## Screening of films with (010) faces that contain tellurium for a chosen ionisation energy

Which of 12 films with (010) faces that contain tellurium reaches an ionisation energy of 4.73 eV? A deviation of up to 0.04 eV is accepted. The candidates are calculated one after the other, using PBE in Quantum ESPRESSO. The band gap of each candidate is known from earlier calculations. The values are listed below.

```json
[
  {"candidate": "BiSb3Te3Se3(010)", "crystal structure": "Cm", "film": "4.2 Å", "band gap (eV)": 1.5},
  {"candidate": "CdSn2Te2Se(010)", "crystal structure": "P2_1/m", "film": "8.8 Å", "band gap (eV)": 0.7},
  {"candidate": "Sb4Te3S3(010)", "crystal structure": "C2/m", "film": "8.2 Å", "band gap (eV)": 1.3},
  {"candidate": "GeSnSb2Te5(010)", "crystal structure": "Cm", "film": "6.2 Å", "band gap (eV)": 0.8},
  {"candidate": "ZnCd2Te2S(010)", "crystal structure": "Cm", "film": "8.8 Å", "band gap (eV)": 1.6},
  {"candidate": "InSbTe3(010)", "crystal structure": "Cc", "film": "16.3 Å", "band gap (eV)": 0.7},
  {"candidate": "Ge2Sb2Te5(010)", "crystal structure": "Cm", "film": "6.1 Å", "band gap (eV)": 0.7},
  {"candidate": "BiSb3Te4Se2(010)", "crystal structure": "Cm", "film": "6.3 Å", "band gap (eV)": 0.2},
  {"candidate": "ZnCd3Te2Se2(010)", "crystal structure": "Cm", "film": "4.4 Å", "band gap (eV)": 2.0},
  {"candidate": "Ag2Te(010)", "crystal structure": "P2_1/c", "film": "9.1 Å", "band gap (eV)": 0.6},
  {"candidate": "Ge2TeS(010)", "crystal structure": "Cm", "film": "10.1 Å", "band gap (eV)": 0.8},
  {"candidate": "Ti2SiTe6(010)", "crystal structure": "C2/m", "film": "3.6 Å", "band gap (eV)": 0.5}
]
```

For films with (010) faces that contain tellurium, earlier results link the band gap to the ionisation energy. A larger band gap mostly means a higher ionisation energy. Candidates are chosen accordingly. First, BiSb3Te3Se3(010) is tried. Its ionisation energy is 4.97 eV. The last result is too high. A crystal with a smaller band gap is next. This is Sb4Te3S3(010), with a band gap of 1.3 eV. It gives 5.15 eV. The rule of thumb fails for Sb4Te3S3(010). Its result lies further from the target. Other factors besides the band gap matter. Since the value is too high, CdSn2Te2Se(010) follows. Its band gap of 0.7 eV is smaller. The calculation gives 4.75 eV. This crystal is the one sought. The search ends after three runs.